For Ba3P2 (P-3m1), we look for the pressure that gives a density of 4.17 g/cm³ (within 0.07 g/cm³). Calculations with PBE in the unnamed code will tell us. Keep in mind that we cannot pick any setting we like. Runs exist for -2, -1, 0, 0.9, 2.1, 4.5, 9, 15, 22.5 and 30 GPa and nothing else.

Run one, at 9 GPa, gives 5.31 g/cm³. Physics tells us that pressure raises the density. The value is too high, so we step to 2.1 GPa. The result is 4.65 g/cm³.

From a straight line through the last two results, we expect the target near −2.92 GPa. The nearest setting on offer is −2 GPa. There we get 3.80 g/cm³. A linear estimate from the last two runs puts the target near −0.22 GPa. We take the closest setting we have, 0 GPa. The result is 4.18 g/cm³. The search ends here. 4.18 g/cm³ at 0 GPa meets the target of 4.17 g/cm³.